We determine, with PBE in SIESTA 5.4.2, the biaxial strain in its plane at which ReMoS4 (single layer) attains a density of states near the Fermi level of 0.499 states/eV per atom to within 0.005 states/eV per atom. Calculations are available only at -1.6, -0.8, 0, +0.8 and +1.6 %.

The first run, at 0 %, gives 0.557 states/eV per atom. A second point is needed, as the value is too high and its trend unknown. At +0.8 %, it is 0.587 states/eV per atom. A straight line through the last two runs reaches the target at about -1.55 %. The nearest available setting, -1.6 %, gives 0.497 states/eV per atom. This satisfies the tolerance, and the search is complete after three runs.